Of 13 crystals of space group P2/m, the aim was to identify one with a formation energy of -2.029 eV/atom, to within 0.080 eV/atom. The formation energy was obtained with PBEsol in VASP, candidate by candidate.

The table below lists the volume per atom of the candidates, as obtained in earlier calculations.

| candidate | volume per atom (Å³) |
|---|---|
| NaZnO4 | 10.696 |
| Y6ScGaN8 | 13.341 |
| Y2Fe3Ru3Si4 | 14.671 |
| MgScSe2I | 27.165 |
| Zr2TiMoN4 | 10.657 |
| CsKPtC2 | 26.167 |
| YSc5N6 | 11.713 |
| Al7Ni5Pt2 | 12.492 |
| Al2RhRu | 13.137 |
| TaW6Mo | 15.866 |
| Hf3SiO8 | 11.219 |
| YAl5N6 | 9.368 |
| ZrTi2VN4 | 9.786 |

For crystals of space group P2/m, a larger volume per atom had mostly coincided with a higher formation energy in earlier results, so candidates were selected with this in mind.

For the first candidate, Hf3SiO8, the calculation gave a formation energy of -3.327 eV/atom.

To bring the value up, the search moved to a larger volume per atom: TaW6Mo, with 15.866 Å³, gave -0.045 eV/atom.

From the last two results, a straight line suggested a volume per atom of about 13.057 Å³. Among those left, Al2RhRu was nearest at 13.137 Å³, and its result was -0.892 eV/atom.

As the result lay above the target, YSc5N6 was taken next for its smaller volume per atom of 11.713 Å³, and it gave -2.024 eV/atom.

This was the crystal that had been sought, and the search ended there.